### Identifying a crystal with the required mean nearest-neighbour distance from among crystals of four elements

This memo sets out a search among 10 crystals of four elements for a mean nearest-neighbour distance of 3.114 Å within 0.030 Å, calculating one candidate at a time with MACE-MPA-0 in MACE.

The candidates and their known mean atomic masses are listed below.

<table>
<tr><th>candidate</th><th>structure</th><th>mean atomic mass (u)</th></tr>
<tr><td>Sc2Hf2InN5</td><td>R-3m</td><td>63.17</td></tr>
<tr><td>Pr2TiAlO6</td><td>R-3</td><td>45.27</td></tr>
<tr><td>YAlInN3</td><td>P2_1</td><td>45.45</td></tr>
<tr><td>Zr2HfNbO8</td><td>I-4</td><td>48.49</td></tr>
<tr><td>Ba2MnRuBi4</td><td>I-4m2</td><td>158.32</td></tr>
<tr><td>Ga5SbAs2P2</td><td>R3m</td><td>68.22</td></tr>
<tr><td>TiTaNbAl9</td><td>Fmm2</td><td>47.05</td></tr>
<tr><td>CoNi2PtB2</td><td>Fmm2</td><td>65.50</td></tr>
<tr><td>CoNi5Pd2Si8</td><td>Pm</td><td>49.37</td></tr>
<tr><td>Li4MgCdO4</td><td>C2/m</td><td>22.85</td></tr>
</table>

The selection draws on earlier results for crystals of four elements, in which a higher mean atomic mass has mostly been accompanied by a larger mean nearest-neighbour distance.

We began with YAlInN3, which gives 2.014 Å. Next comes Ga5SbAs2P2, chosen for its higher mean atomic mass of 68.22 u because the last result was too low, and it yields 2.441 Å. This is below the target, so a crystal with a higher mean atomic mass was chosen next: Ba2MnRuBi4, whose mean atomic mass is 158.32 u. It gives 3.097 Å. This is the crystal sought, and the search ends after three runs.